At what biaxial strain in the (100) plane does the in-plane stress of HfTiAg (I4mm) come to -1.02 GPa, within 0.20 GPa? Calculations with PBEsol in VASP answer this. Values exist only at -1, -0.5, +0.5 and +1 %, with no intermediate settings.

Initially, at +1 %, the value is 2.00 GPa. With the current value too high, the search moves to +0.5 %, because more stretching needs more tensile stress. This setting gives 1.00 GPa. A straight line through the last two runs reaches the target at about -0.51 %, and the nearest available setting, -0.5 %, gives -1.02 GPa. This is within the tolerance of the target, and the search ends.